Adjusting biaxial strain in the (001) plane to reach a target density in Ga3InAs4 (Amm2)

This search finds the biaxial strain in the (001) plane that brings the density of Ga3InAs4 (Amm2) to 5.26 g/cm³, with a tolerance of 0.01 g/cm³. All runs were done with GFN1-xTB in tblite. For this question, the choice is limited to 0, +1.5, +3 and +4.5 %, since those are the only settings at which runs are possible.

A first calculation at 0 % returns 5.32 g/cm³.

The current value is too high, and stretching a crystal usually lowers its density. This points to +1.5 % as the next setting. The run gives 5.26 g/cm³.

That meets the target: at +1.5 % the value is 5.26 g/cm³.